# Setting the density of Ga3CuAs2Te2 (P-4m2) by variation of share of As replaced by P

The question is at which share of As replaced by P the density of Ga3CuAs2Te2 (P-4m2) reaches 5.50 g/cm³, within 0.02 g/cm³. Calculations with PBEsol in Quantum ESPRESSO are used to answer it. It should be recorded that runs were possible at 0, 25, 50, 75 and 100 % and at no other settings.

The initial run at 100 % returned 5.26 g/cm³. Because the first run was made at the extreme setting and its result was too low, the search can proceed in one direction only. The run at 75 % followed and gave 5.37 g/cm³. A linear estimate from the last two results places the target near 45 %. The run at 50 %, the closest setting available, gave 5.49 g/cm³. The target is thus met within the tolerance, and the search concludes.